Among 12 films with (010) faces, we seek one with a minimum direct gap of 0.710 eV to within 0.100 eV, calculating the minimum direct gap with PBEsol in the unnamed code for one candidate at a time.

The table below gives the mean nearest-neighbour distance of each candidate, taken from previous calculations.

```
candidate,crystal structure,film,mean nearest-neighbour distance (Å)
AlGaIn3As5(010),Cm,8.4 Å,2.4997
Ga4SbAsP2(010),Cm,4.0 Å,2.3498
ZnGaAgSe3(010),Cm,6.0 Å,2.4039
Mg2Zn3Te5(010),R3m,4.4 Å,2.6045
NbAlO4(010),Pnc2,9.2 Å,1.8403
CaAgSb(010),Pnma,9.1 Å,2.8395
Mg3Cd2O5(010),Immm,4.4 Å,2.1454
GaIn2AsP2(010),Cc,18.5 Å,2.4322
AlGa2In2P5(010),Cm,7.9 Å,2.3754
RuAs2(010),Pnnm,15.4 Å,2.4089
TaGaO4(010),P2/c,16.7 Å,1.9088
Al2Ga3InSb6(010),Cm,13.1 Å,2.6592
```

Among films with (010) faces, previous calculations show that a larger mean nearest-neighbour distance generally accompanies a smaller minimum direct gap. The selection is informed by this correlation. GaIn2AsP2(010) is calculated first and gives 0.928 eV. The result is above the target, so AlGaIn3As5(010), with a larger mean nearest-neighbour distance of 2.4997 Å, is calculated next and gives 0.999 eV. AlGaIn3As5(010) does not follow the expected trend, as its result lies further from the target. Evidently the mean nearest-neighbour distance is not decisive on its own, and further candidates are calculated. With the value too high, a larger mean nearest-neighbour distance is sought, and Mg2Zn3Te5(010) (2.6045 Å) is selected. It returns 2.637 eV. Contrary to expectation, Mg2Zn3Te5(010) takes the result further from the target. The mean nearest-neighbour distance is thus not all that matters, and the search proceeds. Since the result lies above the target, the next candidate should have a larger mean nearest-neighbour distance. The choice is CaAgSb(010) (2.8395 Å), giving 0.374 eV. With the value too low, a smaller mean nearest-neighbour distance is sought, and Al2Ga3InSb6(010) (2.6592 Å) is selected. It returns 0.738 eV. As this matches the target within the tolerance, the crystal sought has been found and the search terminates.